**Finding the strain along [1-100] under uniaxial stress at which CoPd (P3m1) reaches a target volume per atom**

Question: what strain along [1-100] under uniaxial stress gives CoPd (P3m1) a volume per atom of 12.703 Å³, within 0.008 Å³? The runs below use PBEsol as implemented in VASP. Available settings: -0.75, 0, +0.75 and +1.5 %. Calculations at other settings are not possible.

I start at +1.5 % and obtain 12.796 Å³.

So far the result is too high. Because stretching a crystal usually gives it more volume, the next run used 0 %. It gives 12.717 Å³.

That moved toward the target without reaching it. The next run is further on, at −0.75 %, and gives 12.679 Å³.

I stop here without a hit. The target, 12.703 Å³, falls between the results for the adjacent settings −0.75 % and 0 %, and neither result is close enough. I record 0 % as the closest, with 12.717 Å³, and a linear estimate of about −0.28 % for the point where 12.703 Å³ would be reached.